Search over biaxial strain in the (100) plane for a target band gap in Mg2GeSnO6 (Cm)

The aim is to find the biaxial strain in the (100) plane for which Mg2GeSnO6 (Cm) has a band gap of 0.415 eV, with a tolerance of 0.005 eV. Each run is a calculation with PBEsol in VASP. Keep in mind that runs exist for -1.6, -0.8, 0, +0.8 and +1.6 % only.

A first calculation at 0 % yields 0.395 eV. The result is below the target. A single run does not tell us the direction, so a second one follows at −0.8 %, giving 0.412 eV. This meets the target within the tolerance. In total the search took two runs.